Determination of the pressure that sets the density of Si6Ge7Pb2C (P3m1)

Target: a density of 5.31 g/cm³ for Si6Ge7Pb2C (P3m1), within 0.01 g/cm³. Parameter: pressure. Method: PBEsol in the unnamed code. Permitted settings for the runs: 0, 0.5, 1 and 1.5 GPa.

A first calculation at 0 GPa yields 5.24 g/cm³. Given that the present value is too low and that pressure raises the density, the appropriate next setting is 0.5 GPa. It gives 5.28 g/cm³.

A straight line through the last two runs reaches the target at about 0.87 GPa. The nearest available setting is 1 GPa, which gives 5.31 g/cm³. The result is within the tolerance, so no further runs are needed. Total: three runs.